Candidates are 11 crystals of space group P6_3/mmc. Want mean nearest-neighbour distance at 2.378 Å, within 0.030 Å. MACE-MPA-0 in MACE, one at a time. Mean atomic mass is already known for every candidate. Listed below.

| candidate | mean atomic mass (u) |
|---|---|
| BaTiTe3 | 113.6 |
| NdAlAu | 122.7 |
| SrAuAs | 119.8 |
| Ni2Ge | 63.3 |
| WP2 | 81.9 |
| Mg2AlInO5 | 30.0 |
| Ba3CaTa2O9 | 63.9 |
| LaMoGe3 | 90.5 |
| Ba3SrNb2O9 | 55.3 |
| TaCr2 | 95.0 |
| AlW3C2 | 100.4 |

We pick using a trend seen before in crystals of space group P6_3/mmc. Those with a higher mean atomic mass mostly have a larger mean nearest-neighbour distance. The trend is not assumed beyond crystals of space group P6_3/mmc.

1. BaTiTe3 first. Result: 2.984 Å.
2. Too high. Next comes Ni2Ge, whose mean atomic mass is lower at 63.3 u. Its result is 2.396 Å.

This crystal is the one we wanted. Search done after two runs.